Aim: find the number of layers at which InS (C2/m) has an electron affinity of 3.60 eV (tolerance 0.02 eV). Method: r2SCAN+D4, run in the unnamed plane-wave code. We are restricted to 1, 2, 3 and 5 layers. Any other setting cannot be run.

Starting at 5 layers gives 3.92 eV. An end setting was used first and its value is too high. Only one side is left to search, and 2 layers comes next, with 3.68 eV. Moving on in the same direction to 1 layer, since the last step fell short, gives 3.61 eV. This is close enough to 3.60 eV, so the search ends here, after three runs.

The table below gives every run, in the order carried out.

| layers | electron affinity (eV) |
|---|---|
| 5 | 3.92 |
| 2 | 3.68 |
| 1 | 3.61 |